## Target minimum direct gap for Sn2SeS3 (P3m1): a search over biaxial strain in the (0001) plane

The aim of this search is to find the biaxial strain in the (0001) plane at which the minimum direct gap of Sn2SeS3 (P3m1) reaches 0.74 eV, within 0.01 eV. Each setting is checked by a calculation with PBE+D3(BJ) in VASP 6.6.1. The available settings are -1, 0, +1 and +2 %, and runs at any other setting are not possible.

The first run, at +2 %, gives 0.80 eV.

With the starting setting at the edge of what is available and its result above the target, the search can only proceed in one direction. It moves to 0 %, where the calculation returns 0.74 eV. This result lies within the tolerance around the target of 0.74 eV, so the search stops here after two runs.